This search asks which biaxial strain in the (0001) plane gives Ni5AuSn6 (R-3) a maximum zone-centre phonon frequency without LO shift of 247.0 cm⁻¹, with a tolerance of 0.5 cm⁻¹. The answer comes from a series of calculations with r2SCAN in the unnamed code. Only -2.25, -1.5, -0.75 and 0 % are available as settings for the runs, and any answer must be chosen from among them.

Our first calculation, at 0 %, yields 253.3 cm⁻¹. Since the first run sat at the edge of the available settings and its value was too high, all remaining candidates lie on one side. Of these, -0.75 % comes next, and it gives 250.3 cm⁻¹. A straight line through the last two runs reaches the target at about -1.58 %. The nearest setting available is -1.5 %, and it gives 246.8 cm⁻¹. That result is close enough to the target, 247.0 cm⁻¹, and the search ends after three runs.